We wish to know the strain along [110] under uniaxial stress at which the transverse strain of Ba4ScTa2SbO12 (P4/mmm) comes to 0.29 %, give or take 0.05 %. Calculations with SevenNet-0, carried out in SevenNet 0.13.0, will settle the question. We are restricted to the settings -2, -1, +1 and +2 %, since runs are possible at these and at no others.

At +2 % the calculation gives -0.48 %. Our value is too low at this stage. Since a crystal that is stretched in one direction usually shrinks across it, the next setting to try is +1 %, and it gives -0.25 %.

Drawing a straight line through the two most recent results, we expect the target near -1.3 %. We therefore run at -1 %, the closest setting to hand, and obtain 0.27 %. We are within the tolerance, so the search is complete.